# Band gap of H4C4NO (C2/c) as a function of pressure

Task: find the pressure at which H4C4NO (C2/c) has a band gap of 2.23 eV, within 0.01 eV. The runs use PBEsol+D3(BJ) in VASP 6.6.1. Before these calculations, the structures were relaxed with r2SCAN+D3(BJ). We can run the calculation at 0, 1.5, 3 and 4.5 GPa only.

We begin at 0 GPa and get 2.44 eV.

Run one used an end setting and came out too high. That leaves settings on one side only. Next is 3 GPa, which gives 2.23 eV. The result is close enough to 2.23 eV. The search ends after two runs.